Search over thickness of a film with (10-10) faces for AlCu (R-3m). Goal: work function 4.49 eV ± 0.01 eV. Each run uses PBEsol in Quantum ESPRESSO 7.5. The available settings are limited to 4.8, 5.6, 6.3 and 7.1 Å.

Run 1 at 7.1 Å yields 4.34 eV. The first run used the setting at one end of the range, and its value came out too low. That leaves only the settings on one side, so 6.3 Å is tried next. It gives 4.36 eV.

The step was in the right direction but too small. At 4.8 Å, further along, the result is 4.49 eV. This is within tolerance. The search ends.